For ScInN2 (R-3m), the biaxial strain in the (10-10) plane is varied until the density reaches 6.471 g/cm³ within 0.010 g/cm³, with each run calculated by PBEsol in VASP 6.6.1. At settings other than 0, +1, +2 and +3 %, no runs could be done.

The search begins at 0 %, and the result there is 6.561 g/cm³. Up to this point the value was too high. It is known that stretching a crystal usually lowers its density, so the search moved to +2 % and obtained 6.380 g/cm³. From a straight line through the last two runs, the target should be reached near +1.0 %. The run at +1 %, the nearest available setting, gives 6.470 g/cm³. The result lies close enough to 6.471 g/cm³ to count as a match, and the search stopped here.